**A search among crystals that contain tellurium for a given mean nearest-neighbour distance**

A search was undertaken among 8 crystals that contain tellurium for a mean nearest-neighbour distance of 1.92 Å, within 0.02 Å. Candidates are treated individually, with PET-OMat-S in UPET 0.3.1. The mean atomic mass of each candidate is already known and is listed in the following table.

```
candidate	structure	mean atomic mass (u)
GeBiSbTe4	P2/m	131
LiGa2CuTe4	I-42m	90
Pb2TeS	P-4m2	144
Cr3TeO8	Pm	34
GaAgTe2	P-42_1m	108
NiPdTe2Se2	P2	96
ScGeSbTe4	Cmme	107
BaCrTeS	Pmm2	87
```

Among crystals that contain tellurium, earlier results indicate that a higher mean atomic mass mostly goes with a larger mean nearest-neighbour distance. The selection of candidates is guided accordingly.

The search started from ScGeSbTe4, for which the calculated mean nearest-neighbour distance is 2.97 Å. Since the value exceeds the target, the next candidate was chosen with a lower mean atomic mass. This is BaCrTeS, at 87 u, and the result was 2.72 Å. The result lies above the target. Accordingly, Cr3TeO8 was selected, whose mean atomic mass of 34 u is lower. Its calculation yielded 1.93 Å. This crystal is therefore the one sought, and the search is concluded after three runs.